## Searching films that contain iron for one with the wanted surface energy

My goal was to find, among 14 films that contain iron, one whose surface energy comes to 2.2 J/m² within 0.1 J/m². I ran PBEsol calculations in GPAW 26.7.0 for one candidate at a time. I already had the mean nearest-neighbour distance of every candidate from previous calculations, listed below.

| candidate | crystal structure | film | mean nearest-neighbour distance (Å) |
|---|---|---|---|
| FeCo(010) | Cmmm | 6.0 Å | 2.39 |
| LiTiFePt(110) | F-43m | 6.2 Å | 2.50 |
| FeNiB2(010) | Pmn2_1 | 10.2 Å | 1.94 |
| Fe2TeSe(11-20) | P-6m2 | 7.8 Å | 2.41 |
| Ti2FeS4(001) | C2/m | 5.1 Å | 2.24 |
| FeB(010) | Pnma | 8.8 Å | 1.93 |
| AlFe(110) | CsCl type | 10.1 Å | 2.46 |
| KFeCl3(001) | Pnma | 21.3 Å | 2.54 |
| Fe3Co(100) | Pmma | 5.9 Å | 2.41 |
| Fe2CoPd(110) | P4/mmm | 7.6 Å | 2.44 |
| MnAlFe2(110) | Heusler | 4.0 Å | 2.31 |
| FeCoPd(110) | I4mm | 7.8 Å | 2.41 |
| FeCoB(110) | Fmmm | 3.5 Å | 1.97 |
| VAlFeCo(110) | F-43m | 6.0 Å | 2.39 |

Among films that contain iron, a larger mean nearest-neighbour distance has mostly gone with a lower surface energy in earlier results. I let that steer which candidate to try.

For Fe2CoPd(110), my first calculation, I got 2.4 J/m².

Too high. Next I took AlFe(110), whose mean nearest-neighbour distance is larger (2.46 Å), and got 2.2 J/m².

So this is the crystal I was looking for, and I stopped after two runs.